Finding the biaxial strain in the (10-10) plane that gives Ni4CuAgSn2 (R-3m) its wanted mean nearest-neighbour distance

For Ni4CuAgSn2 (R-3m), we search for the biaxial strain in the (10-10) plane that yields a mean nearest-neighbour distance of 2.583 Å within 0.002 Å, running PBE calculations in VASP 6.6.1. Runs are available at -1.5, -0.75, 0, +0.75 and +1.5 % and at no other settings.

A first run at -1.5 % returns 2.550 Å.

The search now has a value that is too low. Because stretching a crystal usually moves its atoms apart, it turns to 0 %, and this run produces 2.573 Å.

Drawing a straight line through the two latest results puts the target near +0.65 %. At +0.75 %, the closest setting on offer, the result is 2.584 Å.

This is within the tolerance of the target value, so the search ends.